## Finding the thickness of a film with (10-10) faces that gives Ir3W (P6_3/mmc) a chosen mean nearest-neighbour distance

The task here is to find the thickness of a film with (10-10) faces at which the mean nearest-neighbour distance of Ir3W (P6_3/mmc) comes to 2.628 Å, within 0.003 Å. We answer it by calculation with r2SCAN in the unnamed plane-wave code. We are restricted to the settings 4.8, 9.5, 14.3 and 19 Å, since these are the only ones for which calculations can be run.

At 19 Å, the starting point, the result is 2.688 Å. The first run used a setting at one end of the available range, and its value came out too high. Only the settings on one side of it therefore remain, and the next is 14.3 Å, which gives 2.680 Å. Continuing in the same direction to 9.5 Å, since the last step fell short, we find 2.662 Å. The last step went the right way but not far enough, so the next run is made further on, at 4.8 Å. It gives 2.629 Å. That is within the tolerance. The answer is 4.8 Å, with a value of 2.629 Å, found after four runs.